Searching crystals of space group C2 for a given formation energy

A formation energy of -1.48 eV/atom, to within 0.08 eV/atom, is wanted from among 17 crystals of space group C2. The formation energy is worked out in VASP with r2SCAN, one crystal at a time.

The volume per atom of every candidate is already known from earlier calculations. The values are these.

```
candidate    volume per atom (Å³)
Al2GaAg3Se6                 24.63
Zr3HfSe7S                   26.42
Mo3Si4Ge2                   13.89
ZrTiNb4N6                   10.79
Li7Mn4RhO12                  8.66
TiWSi2Ge2                   14.64
Ge2Se3S                     27.14
Li7Mn4CoO12                  8.44
Li7Mn4IrO12                  8.71
W3Mo5                       15.80
Cd4Bi6ICl                   35.95
Sc3Ga2InN6                  11.03
AlIn3Sb2As2                 30.11
HfWO5                       12.19
Zr3Ge3N8                    12.78
Cd2AsP3                     23.13
Pd5Pt3Mo4                   14.97
```

Earlier results suggest a rule for crystals of space group C2. Those with a larger volume per atom mostly show a higher formation energy, and the next candidate is picked accordingly.

Starting with HfWO5, the result is -2.93 eV/atom.

The result falls short. Choosing a larger volume per atom leads to Zr3HfSe7S (26.42 Å³), which gives -1.47 eV/atom.

That result meets the target of -1.48 eV/atom, and the search stops after two runs.